Finding the biaxial strain in its plane at which VS2 (single layer) reaches a target minimum optical phonon frequency

The question is at which biaxial strain in its plane the minimum optical phonon frequency of VS2 (single layer) reaches 183.69 cm⁻¹, within 0.80 cm⁻¹. This can be answered with calculations using PBE in SIESTA. Runs can be set up at 0, +1, +2 and +3 %, but not at any setting other than these.

A first run at 0 % comes out at 193.01 cm⁻¹. At an end of the range, the first value was too high. There is nothing further out to try, so the search steps inward to +2 %, where the value is 183.16 cm⁻¹. That is within tolerance of the target, so the search stops here.